A minimum direct gap of 2.12 eV, within 0.04 eV, is sought among 12 crystals that contain tungsten. Candidates are calculated one after another with G0W0@PBEsol in VASP 6.6.1. The geometries come from an earlier relaxation with PBE+D3(BJ). The mean atomic mass is already available for each candidate. It is shown in the table.

| candidate | structure | mean atomic mass (u) |
|---|---|---|
| Au2WS4 | P-42m | 101 |
| WSeS | P-6m2 | 98 |
| WMoSe2S2 | Cm | 84 |
| WMoSe4 | Pmma | 99 |
| WTeS | R3m | 114 |
| WMoSe4 | P-6m2 | 99 |
| WMoSe3S | Cm | 91 |
| W2TeSe3 | Pmn2_1 | 122 |
| W2TeSe3 | P2_1/m | 122 |
| Cu2WS4 | P-42m | 63 |
| W2TeS3 | P3m1 | 99 |
| WMoSeS3 | P3m1 | 76 |

In crystals that contain tungsten, the mean atomic mass and the minimum direct gap mostly move in opposite directions, as earlier results show. Those with a higher mean atomic mass thus tend to have a smaller minimum direct gap. This guided the search.

1. The first calculation, for Au2WS4, gives 1.76 eV.
2. The value is too low. The search moves to a lower mean atomic mass. WMoSe2S2, with 84 u, gives 1.75 eV.
3. Contrary to the rule of thumb, WMoSe2S2 gives a result further from the target. The mean atomic mass does not account for everything. The search continues. The next candidate, Cu2WS4, has a lower mean atomic mass of 63 u, since the last result was too low. It gives 2.62 eV.
4. From the last two results, a linear estimate gives a mean atomic mass of about 75 u. The next candidate is WMoSeS3, with 76 u. It gives 2.12 eV.

With 2.12 eV, WMoSeS3 meets the target. The search ends here.